Dependence of the volume per atom of ZrO2 (P4_2/nmc) on the strain along [110] under uniaxial stress

Calculations with PET-MAD-S 1.6, performed in UPET, are used to find the strain along [110] under uniaxial stress at which ZrO2 (P4_2/nmc) has a volume per atom of 11.416 Å³, allowing a deviation of 0.010 Å³. Calculations are available only at the settings 0, +1, +2 and +3 %.

The search begins at 0 %, where the result is 11.307 Å³. The value so far is too low. Since stretching a crystal usually gives it more volume, the next run used +2 %, which gave 11.451 Å³.

Because one of the runs at 0 % and +2 % is above the target and the other below it, the search continues at +1 %, between them, where the result is 11.377 Å³. No setting satisfies the tolerance in this case. The results for +1 % and +2 %, which are neighbours among the available settings, bracket the target of 11.416 Å³ without either coming close enough. The best of them is +2 %, with 11.451 Å³. On a straight line between the two results, the target corresponds to about +1.5 %.